Goal: the biaxial strain in the (0001) plane that brings the minimum optical phonon frequency of LiCoO2 (R-3m) to 235.23 cm⁻¹, within 1.00 cm⁻¹. Each run is a calculation with PET-OMAD-S in UPET. The calculations can be set up at -1.5, -0.75, 0, +0.75 and +1.5 %, and at no other settings.

Starting at 0 %, the calculation gives 245.71 cm⁻¹. The result lies above the target, and the direction is not yet known. A run at +1.5 % gives 234.73 cm⁻¹. With this result inside the tolerance, the search is complete after two runs.